At what biaxial strain in the (0001) plane does MgPbSeS (P-6m2) reach a volume per atom of 22.67 Å³, within 0.05 Å³? I worked it out with LDA calculations in GPAW. For this I'm restricted to runs at -0.8, 0, +0.8 and +1.6 %.

My first run was at 0 %, which gives 22.26 Å³. At this point the value is too low. Since stretching a crystal usually gives it more volume, I moved to +1.6 %, which gave 22.75 Å³.

The results at 0 % and +1.6 % are on either side of the target, so I picked +0.8 % in between and got 22.51 Å³. The target of 22.67 Å³ lies between the results for +0.8 % and +1.6 %, which are neighbouring settings, but neither result is within the tolerance. The closer one is +1.6 %, with 22.75 Å³. A straight line between the two results reaches the target at about +1.33 %.